Selection by maximum zone-centre phonon frequency without LO shift within a set of crystals that contain selenium

To determine which of 10 crystals that contain selenium has a maximum zone-centre phonon frequency without LO shift of 166.1 cm⁻¹ (tolerance 8.0 cm⁻¹), successive HSE06 calculations were performed in the unnamed plane-wave code, one candidate at a time. Below, the candidates are listed together with their previously known mean atomic mass.

| candidate | structure | mean atomic mass (u) |
|---|---|---|
| Al2Au2SeS3 | C2 | 77.9 |
| ZnAl2Se4 | I-42m | 62.2 |
| Li2Al2SeS3 | C2 | 30.4 |
| Sc2Se3 | C2/m | 65.4 |
| Ga3CuP2Se2 | P-4m2 | 61.6 |
| SnSe2 | I-42d | 92.2 |
| LiGaSeS | I2_12_12_1 | 46.9 |
| CdSnPb2Se4 | R3m | 120.2 |
| AlCd2AuSe4 | I-42m | 95.6 |
| LiAl2AgSe4 | I-4 | 60.6 |

In previous work on crystals that contain selenium, crystals with a higher mean atomic mass were found for the most part to have a lower maximum zone-centre phonon frequency without LO shift. This observation informed the order in which candidates were examined.

We began with LiGaSeS, for which the maximum zone-centre phonon frequency without LO shift was calculated to be 354.6 cm⁻¹.

The result lies above the target. The next candidate, SnSe2, has a higher mean atomic mass (92.2 u) and gave 246.7 cm⁻¹.

To lower the value, a candidate with a higher mean atomic mass was selected. CdSnPb2Se4, with 120.2 u, gave 161.3 cm⁻¹.

As the value lies within the tolerance, this is the crystal sought, found after three runs.